# Finding the biaxial strain in the (0001) plane that gives TaNbC2 (P-6m2) a chosen mean nearest-neighbour distance

At what biaxial strain in the (0001) plane does the mean nearest-neighbour distance of TaNbC2 (P-6m2) come to 2.262 Å, give or take 0.001 Å? This search answers the question with PBE calculations run in CP2K. Runs are available at -2.4, -1.6, -0.8 and 0 % and at no other settings.

At −2.4 %, the starting point, the calculation yields 2.247 Å. The value obtained so far is too low. Since stretching a crystal usually moves its atoms apart, the next run uses −1.6 %, which gives 2.254 Å.

Fitting a straight line through the last two runs, we expect the target near −0.69 %. The closest setting available is −0.8 %, and there the result is 2.262 Å. The result is close enough to the target of 2.262 Å, and no further runs are needed.